## Search among crystals that contain barium for a wanted band gap

Among 13 crystals that contain barium, we looked for a crystal with a band gap of 1.915 eV, within 0.090 eV. Each candidate was calculated separately with PBE+D4 in CP2K. The known mean atomic mass of each candidate is given below.

| candidate | mean atomic mass (u) |
|---|---|
| BaS (rock salt) | 84.70 |
| BaInIO2 (Cmcm) | 82.21 |
| Ba3BiN (P6_3/mmc) | 127.00 |
| Ba3BiN (Pm-3m) | 127.00 |
| Ba3BiP (P6_3/mmc) | 130.39 |
| BaHgCl2F2 (R-3m) | 74.47 |
| BaHg (CsCl type) | 168.96 |
| Ba4P2ClF (C2/m) | 83.21 |
| BaAgAs (P6_3/mmc) | 106.71 |
| BaLiF3 (cubic perovskite) | 40.25 |
| BaNaIn3P4 (P-43m) | 69.85 |
| Ba4As3 (I-43d) | 110.58 |
| BaSe (rock salt) | 108.15 |

For crystals that contain barium, earlier results had shown that the mean atomic mass and the band gap mostly moved in opposite directions, with a higher mean atomic mass giving a smaller band gap. We relied on this when choosing. First, BaAgAs was calculated, giving a band gap of 0.000 eV. Since the value was too low, the next candidate had a lower mean atomic mass. This was BaHgCl2F2, with a mean atomic mass of 74.47 u, and it gave 1.915 eV. With this result close enough to 1.915 eV, the search among the crystals was complete.